For Hf2CN4 (P-3m1), the thickness of a film with (10-11) faces is sought at which the surface energy amounts to 1.005 J/m², with a tolerance of 0.004 J/m². Calculations with r2SCAN in the unnamed plane-wave code serve to find it. The settings open to calculation are restricted to 5.7, 8.5, 11.3 and 14.2 Å.

The starting point is 14.2 Å, for which 1.044 J/m² is found. A value that is too high was obtained in the first run, which used the end point of the range of settings. The remaining settings all lie on one side of it, and 11.3 Å is taken next. It gives 1.035 J/m². The direction of the last step was correct, but its size was too small. At 8.5 Å, further along, 1.006 J/m² is obtained. This value lies within the tolerance of the target, so the search is concluded after three runs.